Finding the biaxial strain in the (0001) plane that gives Al2SbP (R3m) a chosen mean nearest-neighbour distance

Here the mean nearest-neighbour distance of Al2SbP (R3m) should come out at 2.4728 Å, within 0.0020 Å. The unknown is the biaxial strain in the (0001) plane. We search for it with PBE runs in SIESTA. We can only run the calculations at -2, -1, 0, +1 and +2 %.

A first calculation at 0 % gives 2.4810 Å. The current value is too high. It is known that stretching a crystal usually moves its atoms apart. This points towards -1 %, which gives 2.4722 Å. The result falls within the tolerance. No further runs are needed. To hit 2.4728 Å exactly, one would need about -0.93 %, by interpolation between the runs.